Value of biaxial strain in its plane giving a required mean nearest-neighbour distance for ZrVSe4 (single layer)

For ZrVSe4 (single layer), the biaxial strain in its plane is varied until the mean nearest-neighbour distance is 2.627 Å within 0.002 Å. All runs use revPBE in SIESTA 5.4.2. No settings other than 0, +1.2, +2.4 and +3.6 % are available for runs.

The first run, at +1.2 %, gives 2.622 Å. The current value is too low. It is known that stretching a crystal usually moves its atoms apart. The next setting is therefore +3.6 %, giving 2.638 Å. A linear estimate through the last two results gives about +1.9 %. Nearest available is +2.4 %: 2.630 Å. Between the neighbouring settings +1.2 % and +2.4 % the result passes 2.627 Å without either coming within the tolerance. The nearest result is 2.630 Å, for +2.4 %. A straight line between the two gives the target at about +1.9 %.